### Choosing the biaxial strain in the (001) plane for a desired strain normal to the plane in WP2 (Cmc2_1)

The strain normal to the plane of WP2 (Cmc2_1) depends on the biaxial strain in the (001) plane, and the task is to find the setting at which it equals -1.199 % within 0.100 %. All calculations use r2SCAN in the unnamed code. Runs can be carried out only at -2, -1, +1 and +2 %, so the answer has to be found among these settings.

At -2 %, the first run gives a value of 1.377 %. So far the value is too high. Since a crystal that is stretched in a plane usually gets thinner across it, the next setting should lie on the side that corrects this, and +1 % was chosen. It gave -0.641 %.

The last two runs define a straight line that crosses the target at about +1.8 %. Of the available settings, +2 % is closest, and it yields -1.254 %. This result lies close enough to the target, so no further runs are needed.